PBEsol calculations in VASP locate the pressure that gives TaGeSnC (P3m1) a lattice parameter a of 3.33 Å, within 0.01 Å. The setup permits calculations at 0, 2, 4 and 6 GPa and at no other settings.

The search begins at 6 GPa, which gives 3.31 Å.

The current result is too low, and pressure usually shortens the lattice parameters. The search therefore tries 2 GPa next and obtains 3.37 Å.

A linear estimate from the last two results points to roughly 4.7 GPa, so the next run goes to 4 GPa, the closest available setting, and returns 3.34 Å.

That meets the target of 3.33 Å within the tolerance, and the search stops.